Finding the strain along [010] under uniaxial stress that gives CoNi3Si2Ge2 (Pm) a chosen transverse strain

We want to find the strain along [010] under uniaxial stress at which CoNi3Si2Ge2 (Pm) has a transverse strain of -1.3 %, within 0.1 %. To find it, we use calculations with PET-OMat-S, carried out in UPET 0.3.1. Calculations are available only at the following settings: -3, -1.5, +1.5 and +3 %.

Our starting point is -3 %, which gives 1.3 %. The value so far is too high. Since a crystal that is stretched in one direction usually shrinks across it, the next setting should lie on the side this indicates, so we try +1.5 %. It gives -0.6 %. A straight line through the last two runs reaches the target at about +3.2 %. The nearest available setting is +3 %, which gives -1.2 %. This is within the tolerance of the target, so the search ends here.

All the runs discussed so far appear in the table below, listed in the order they were done.

| strain (%) | transverse strain (%) |
|---|---|
| -3 | 1.3 |
| 1.5 | -0.6 |
| 3 | -1.2 |